Question: which share of O replaced by N brings the lattice parameter a of HfGeO4 (Cmmm) to 6.5729 Å, within 0.0010 Å? We use PBE calculations in VASP 6.6.1 to find out. Only the settings 0, 3.12, 6.25 and 12.5 % can be used for the runs.

The search starts at 12.5 %, with a result of 6.5868 Å. The first run used the setting at one end of the range, and its value is too high. Only settings on one side are left. The next run uses 3.12 %. It gives 6.5699 Å. A straight line through the last two runs reaches the target at about 4.8 %. The nearest available setting is 6.25 %. It gives 6.5732 Å. That meets the target of 6.5729 Å. No more runs are needed.